This search covers 14 crystals that contain silicon. The target is a minimum direct gap of 5.92 eV, within 0.20 eV, and each candidate gets its own PBE run in the unnamed plane-wave code.

Earlier calculations provide the following values of shortest interatomic distance for the candidates.

```
candidate              shortest distance (Å)
SiO2 (P3_121)                           1.62
SiC (P6_3mc)                            1.89
RuSi (P2_13)                            2.39
SiC (Pm-3n)                             1.89
CaAlSiH (P3m1)                          1.75
ZnSiP2 (chalcopyrite)                   2.27
SiS2 (I-42d)                            2.15
Si3N4 (P6_3/m)                          1.74
SiC (zinc blende)                       1.90
SiO2 (P6_222)                           1.62
MoSi2 (P6_222)                          2.56
SiC (Pnma)                              1.84
SiC (wurtzite)                          1.89
Mg2Si (Fm-3m)                           2.76
```

We use a trend from earlier results for crystals that contain silicon: where the shortest interatomic distance is larger, the minimum direct gap is mostly smaller. The first candidate is SiC (zinc blende). Its minimum direct gap comes out as 4.53 eV. The value is below the target. We move to a smaller shortest interatomic distance and try SiO2 (P3_121) (1.62 Å), which gives 6.01 eV. That is the crystal we were after. The search ends.